For MoO3 (P2_1/m), the biaxial strain in the (001) plane that brings the mean nearest-neighbour distance to 1.777 Å within 0.001 Å was sought through calculations with rVV10 in the unnamed code. Only the values 0, +1.5, +3 and +4.5 % can be sampled in the calculations.

The calculation at +3 %, the first of the series, gave 1.785 Å. The result up to this point was too high. This, together with the fact that stretching a crystal usually moves its atoms apart, led to +1.5 % being calculated next, and 1.781 Å was obtained. A straight line through the last two runs reaches the target at about 0.0 %. The nearest available setting, 0 %, gave 1.777 Å. The target of 1.777 Å was thus met within the tolerance, and no further runs were made.